We wanted to find the strain along [110] under uniaxial stress at which the density of SrCoNO2 (P4/mmm) came to 5.75 g/cm³, within 0.01 g/cm³, and answered this with PBEsol calculations in VASP. Runs could be carried out only at 0, +0.8, +1.6 and +2.4 %, so the search was restricted to these settings.

We began at 0 % and obtained 5.83 g/cm³. At this stage the value was too high. It is known that stretching a crystal usually lowers its density. The search therefore continued with +0.8 %, and the result was 5.80 g/cm³. Drawing a straight line through the last two results, we estimated the target at about +2.13 %. We ran at +2.4 %, the nearest available setting, and obtained 5.75 g/cm³. With the result inside the tolerance around the target of 5.75 g/cm³, the search finished after three runs.